We now ask which of 13 crystals that contain tin has a formation energy of -0.4044 eV/atom, within 0.0700 eV/atom, calculating the formation energy for one candidate at a time with rVV10 in the unnamed plane-wave code. The mean atomic mass of each candidate is known beforehand and is listed below.

| candidate | mean atomic mass (u) |
|---|---|
| SnTeS (P3m1) | 92.79 |
| ZnSn3O4 (P4mm) | 60.69 |
| ReSnSe2S2 (P-3m1) | 87.83 |
| GeSnTeSe (Pm) | 99.48 |
| Mo3SnTe6Se2 (Imm2) | 110.84 |
| WSn3Te8 (P-6m2) | 130.06 |
| TaSnPbC (R3m) | 129.72 |
| Sn4Te2SeS (Pm) | 105.13 |
| ZnHgSn2S4 (P4/nmm) | 78.95 |
| Ge2SnPbSe3S (Cm) | 92.52 |
| Cu2SnCl6 (R-3) | 50.94 |
| TaGeSnC (R3m) | 96.08 |
| Hf3SnS8 (P-3m1) | 75.89 |

Our choice is guided by earlier results for crystals that contain tin, in which a higher mean atomic mass mostly went along with a higher formation energy.

1. Our first choice is Cu2SnCl6, for which we obtain -0.8895 eV/atom.
2. To raise the result, a candidate with a higher mean atomic mass is selected: Hf3SnS8 (75.89 u), giving -1.3967 eV/atom.
3. The rule of thumb fails for Hf3SnS8, whose result lies further from the target, and this reminds us that the mean atomic mass is not the only influence. We carry on with the search. As the last result is too low, we pick Mo3SnTe6Se2, whose mean atomic mass of 110.84 u is higher, and find -0.1510 eV/atom.
4. A linear estimate from the last two results places the target near a mean atomic mass of 103.73 u. Among those left, Sn4Te2SeS comes closest with 105.13 u, and the calculation gives -0.3826 eV/atom.

This crystal thus meets the target of -0.4044 eV/atom within the tolerance, and the search is complete after four runs.